Which of these 8 crystals of space group I-4m2 has a minimum direct gap of 1.80 eV, within 0.05 eV? We calculate the minimum direct gap with mBEEF in VASP 6.6.1, one candidate at a time. The table below lists the volume per atom of each candidate, taken from earlier calculations.

| candidate | volume per atom (Å³) |
|---|---|
| Mg2Cd3Se5 | 27.999 |
| TiSiO4 | 9.977 |
| TiGeO4 | 10.958 |
| Mg2Cd3Te5 | 34.721 |
| Al2GaAs3 | 22.891 |
| Al2GaSb3 | 29.355 |
| Al2GaP3 | 20.402 |
| TiSnO4 | 12.672 |

Among crystals of space group I-4m2, a larger volume per atom has mostly gone with a smaller minimum direct gap in earlier results. This tells us where to look first. The first candidate is Al2GaSb3, and its minimum direct gap comes out as 1.07 eV. Since we are below the target, we move to a smaller volume per atom. The candidate is Al2GaP3 (20.402 Å³), and it gives 2.33 eV. Drawing a straight line through the two latest results, we expect the target at a volume per atom of about 24.168 Å³. We take Al2GaAs3, at 22.891 Å³, and obtain 1.81 eV. So this crystal fits the target within the tolerance, and we stop here.